The question to be answered is which of 12 crystals of space group Cc that contain oxygen has a minimum direct gap of 6.21 eV, within 0.10 eV. The minimum direct gap is calculated for one candidate at a time with r2SCAN in VASP. Prior to these calculations, each crystal structure was relaxed with PBE.

For all candidates, the mean atomic mass is known in advance. The values are as follows.

\begin{tabular}{lr}
\hline
candidate & mean atomic mass (u) \\
\hline
SiGeO4 & 27.45 \\
SnSiO4 & 35.13 \\
SiGeN2O & 28.95 \\
HfSiN2O & 50.12 \\
SiO2 & 20.03 \\
NbAsO5 & 35.40 \\
NbSbO5 & 42.09 \\
SnO2 & 50.24 \\
GeO2 & 34.88 \\
NbBiO5 & 54.55 \\
InP3O9 & 27.06 \\
TiSiN2O & 23.99 \\
\hline
\end{tabular}

Earlier results for crystals of space group Cc that contain oxygen show a tendency for a higher mean atomic mass to go with a smaller minimum direct gap, and this tendency guides the search.

1. The search is begun with NbAsO5, for which 2.40 eV is obtained.
2. This is too low, so a crystal with a lower mean atomic mass is taken next: TiSiN2O, whose mean atomic mass is 23.99 u. It gives 2.76 eV.
3. A value below the target calls for a crystal with a lower mean atomic mass. The choice falls on SiO2 (20.03 u), which yields 6.17 eV.

This crystal is therefore the one sought, and the search is ended.